**Pressure as a means to set the mean nearest-neighbour distance of Si2Ge3C (Imm2)**

The question is at which pressure the mean nearest-neighbour distance of Si2Ge3C (Imm2) reaches 2.1138 Å, within 0.0040 Å. Calculations with PBEsol in VASP answer it. Values can be obtained at 0, 5, 10 and 15 GPa, but not in between.

Starting at 0 GPa, the value is 2.2010 Å.
The result so far is too high. Since pressure usually brings the atoms closer together, the next setting is 10 GPa. It gives 2.1386 Å.
By a linear estimate from the last two runs, the target lies at about 14.0 GPa. The next run is at 15 GPa, the closest setting. It gives 2.1137 Å.
With this, the target is reached. Three runs were needed in total.